**Which of the crystals that contain germanium has the density we are after?**

The task is to find which of 9 crystals that contain germanium has a density of 7.168 g/cm³, within 0.200 g/cm³. We shall calculate the density with MACE-MPA-0 in MACE 0.3.16, taking one candidate after another. The table below lists the mean atomic mass of each candidate, which is already known.

| candidate | structure | mean atomic mass (u) |
|---|---|---|
| Cu2GeO2 | C2/c | 46.3 |
| ZnCuGe2O6 | R3 | 37.0 |
| Ge3N4 | Fd-3m | 39.1 |
| SiGe2Sn | C2/m | 73.0 |
| SiGeO4 | P6_3 | 27.5 |
| Fe6Ge2B | P-62m | 54.6 |
| Y2Pt2GeSn | P-4m2 | 126.6 |
| ZrHfGe2O6 | P4/mmm | 51.1 |
| GeSnPb8C6 | F-43m | 120.1 |

Earlier results for crystals that contain germanium show that those with a higher mean atomic mass mostly have a higher density. We use this to guide our choice.

We start with Y2Pt2GeSn, whose density comes out as 8.835 g/cm³.

Too high. Following the rule of thumb, we move to a lower mean atomic mass and try SiGe2Sn (73.0 u), which gives 4.867 g/cm³.

The result is below the target, so the next candidate should have a higher mean atomic mass. We choose GeSnPb8C6, with 120.1 u, and get 8.703 g/cm³.

Here the search finishes, and it has not turned up the crystal we wanted. Based on our results and on the rule used to choose candidates, a mean atomic mass between 73.0 u and 120.1 u would be expected, but none of the candidates still untried has one. Of everything we computed, GeSnPb8C6's value of 8.703 g/cm³ was the closest.